### Tuning the lattice parameter c of W3MoSi8 (C2/m) by pressure

For W3MoSi8 (C2/m), the pressure is adjusted until the calculated lattice parameter c lies within 0.005 Å of 8.433 Å. All runs use PBEsol in GPAW 26.7.0. Calculations are available only at the following settings: 0, 2.5, 5 and 10 GPa.

Run 1: at 0 GPa, result 8.458 Å. Present result: too high. Relevant relation: pressure usually shortens the lattice parameters. Next setting: 5 GPa. Result at 5 GPa: 8.406 Å.

From the last two runs a linear estimate gives about 2.4 GPa, so the next run is at 2.5 GPa, the nearest setting to it. It returns 8.432 Å. The result lies within the tolerance, so the search ends here.